In this exercise, the share of Zn replaced by Cd is varied until the maximum zone-centre vibration frequency of ZnTe (zinc blende) lies within 0.9 cm⁻¹ of 184.0 cm⁻¹. The maximum zone-centre vibration frequency is calculated with PW91 in SIESTA. For this exercise, the available settings are limited to 0, 25, 50, 75 and 100 %.

The first run, at 100 %, gives 139.7 cm⁻¹.

Since the starting setting was an extreme one and its result came out too low, the search can only move in one direction. Trying 50 % gives 183.6 cm⁻¹. The target of 184.0 cm⁻¹ is now met within the tolerance, and the search is complete.